At what share of In replaced by Sc does InCuO2 (R-3m) attain a longitudinal speed of sound of 5.72 km/s, to within 0.07 km/s? Calculations with PBEsol in the unnamed plane-wave code are used to answer this. Calculations are available only at the following settings: 0, 33.3, 66.7 and 100 %.

At 0 %, the initial calculation yields 5.36 km/s. The initial calculation was made at an extreme setting and produced a value below the target. This leaves only settings on one side, and the search proceeds to 66.7 %, for which the result is 6.11 km/s.

According to a linear estimate based on the last two runs, the target should be met at about 32 %. At 33.3 %, the nearest setting that can be used, the result is 5.67 km/s. This value satisfies the tolerance, and the search therefore ends.